The aim is to find, among 12 films with (100) faces, a crystal whose ionisation energy is 7.5 eV to within 0.1 eV. Each candidate is calculated in turn with rSCAN using VASP 6.6.1. Before these calculations, all structures had been relaxed with r2SCAN. The candidates and their band gaps, as obtained in earlier calculations, are as follows:

\begin{tabular}{lrrr}
\hline
candidate & crystal structure & film & band gap (eV) \\
\hline
AlIn2Sb3(100) & I-4m2 & 4.5 Å & 1.313 \\
Al2Ga3Sb4As(100) & Imm2 & 8.6 Å & 0.732 \\
Al2PN(100) & P-4m2 & 16.0 Å & 1.004 \\
GeO2(100) & rutile & 11.1 Å & 2.761 \\
SrAgSF(100) & P4/nmm & 8.1 Å & 1.247 \\
GaB2N3(100) & Imm2 & 6.8 Å & 2.399 \\
Pb4Te3S(100) & C2/m & 21.8 Å & 1.036 \\
Mg5Te3Se2(100) & C2/m & 4.6 Å & 1.936 \\
BSbO4(100) & I-4 & 12.0 Å & 2.875 \\
Ga5As3P2(100) & Imm2 & 7.9 Å & 1.375 \\
Zn3TeSeS(100) & Imm2 & 8.1 Å & 1.976 \\
BaCdAsF(100) & P4/nmm & 6.6 Å & 0.868 \\
\hline
\end{tabular}

Since earlier results for films with (100) faces show that a larger band gap mostly comes with a higher ionisation energy, that relation is used to decide which candidate to try.

The first candidate is Pb4Te3S(100), and its ionisation energy comes out at 5.3 eV. The result is too low, so a crystal whose band gap is larger comes next. That is GeO2(100) (2.761 eV), which gives 8.9 eV. A linear estimate from the last two results points to a band gap of roughly 2.090 eV. The nearest remaining crystal is Zn3TeSeS(100) (1.976 eV), and its result is 5.6 eV. Drawing a straight line through the two most recent results suggests a band gap near 2.428 eV, so the next candidate is GaB2N3(100), with 2.399 eV, which yields 6.0 eV. Going by the results so far and the rule that guided the search, the crystal we want should have a band gap somewhere between 2.399 eV and 2.761 eV, but none of the candidates still untried falls in that range. The closest result came from GeO2(100), at 8.9 eV, so this is where the search ends after four runs.